### Searching indium-doped crystals for a chosen change in volume per atom

We have 17 indium-doped crystals and want one with a change in volume per atom of 3.0 %, within 0.2 %. The change in volume per atom is calculated for one candidate at a time, with PBE using the unnamed plane-wave code.

Each candidate's distance to the site's neighbours has been calculated before, and the values are summarised below.

```
candidate   crystal structure                      defect  mean distance to neighbours (Å)
Si3Ge4Sn2C               Imm2  In-doped, cell of 30 atoms                            2.585
Cd2Sn2AsP3                 C2  In-doped, cell of 32 atoms                            2.633
Pb3TeSeS                 P3m1  In-doped, cell of 24 atoms                            3.028
VSiC2                    P3m1  In-doped, cell of 32 atoms                            2.162
Cd2TeSe                 P-4m2  In-doped, cell of 32 atoms                            2.846
Si6GeSn                 P-42m  In-doped, cell of 32 atoms                            2.582
SnPb3Te3Se             P4/mmm  In-doped, cell of 32 atoms                            3.194
TiSiO4                     P2  In-doped, cell of 36 atoms                            2.031
SnS2                    Fd-3m  In-doped, cell of 24 atoms                            2.655
LaIrGe3                  I4mm  In-doped, cell of 25 atoms                            2.604
CdSnPb4Te6              P-3m1  In-doped, cell of 36 atoms                            3.200
Ge                        R-3  In-doped, cell of 32 atoms                            2.750
Li2MgBi                P4/mmm  In-doped, cell of 32 atoms                            3.106
MnZn4Se5                  R3m  In-doped, cell of 30 atoms                            2.725
MgZnCd4Te6                 Cm  In-doped, cell of 36 atoms                            2.961
BaTiO3               P6_3/mmc  In-doped, cell of 30 atoms                            2.160
PbSbClO2                 Cmcm  In-doped, cell of 30 atoms                            2.346
```

The choice is guided by earlier results for indium-doped crystals. In these, a larger distance to the site's neighbours mostly comes with a smaller change in volume per atom.

We begin with In-doped Cd2Sn2AsP3. Its change in volume per atom comes out as 1.0 %.

That is too low, so the next candidate should have a smaller distance to the site's neighbours: In-doped VSiC2, at 2.162 Å. It gives 3.0 %.

This matches the target within the tolerance, so this crystal is the one we were looking for.